## Search over thickness of a film with (11-20) faces for a target ionisation energy in Zn4TeSe2S (P3m1)

We look for the thickness of a film with (11-20) faces that gives Zn4TeSe2S (P3m1) an ionisation energy of 5.393 eV, to within 0.030 eV, using PBE in GPAW 26.7.0. The only settings we can calculate are 4.1, 6.1, 8.2 and 10.2 Å.

We start at 4.1 Å and get 5.947 eV. At the extreme setting tried first, the value is too high, so only one direction is open. The next run takes 6.1 Å and returns 5.720 eV. The last step goes the right way but not far enough. We move on to 8.2 Å and get 5.580 eV. The trend is right but the step too small. We push on to 10.2 Å and obtain 5.385 eV. That is within the tolerance. The search takes four runs in total.